Which of 12 crystals of three elements has a mean nearest-neighbour distance of 1.910 Å, within 0.040 Å? To find out, we calculate the mean nearest-neighbour distance with SevenNet-0 in SevenNet 0.13.0, one candidate at a time.

For each candidate we already know the mean atomic mass, as the following table shows.

| candidate | structure | mean atomic mass (u) |
|---|---|---|
| HfSn3O8 | P-4m2 | 55.2 |
| ScGaO3 | R3m | 32.5 |
| WMo3N4 | P-6m2 | 66.0 |
| Cr2NiS4 | spinel | 41.6 |
| SiGeO4 | Pmma | 27.5 |
| ScAlO3 | I4/mcm | 24.0 |
| CuAu3Sn4 | C2/m | 141.2 |
| BaSr3O4 | Pm-3m | 58.0 |
| NbBO4 | I4_1/amd | 28.0 |
| YbPbTe2 | R-3m | 158.9 |
| Ti2AlN | P6_3/mmc | 34.2 |
| MgZn2O3 | C222_1 | 33.8 |

A useful guide here comes from earlier results for crystals of three elements. In these, a higher mean atomic mass is mostly found together with a larger mean nearest-neighbour distance, and we chose candidates accordingly. We start with MgZn2O3. Its mean nearest-neighbour distance is 1.996 Å. We need to bring the value down, so the next crystal should have a lower mean atomic mass. We pick ScAlO3 (24.0 u) and get 1.931 Å. So this is the crystal that was sought, and the search ends at this point.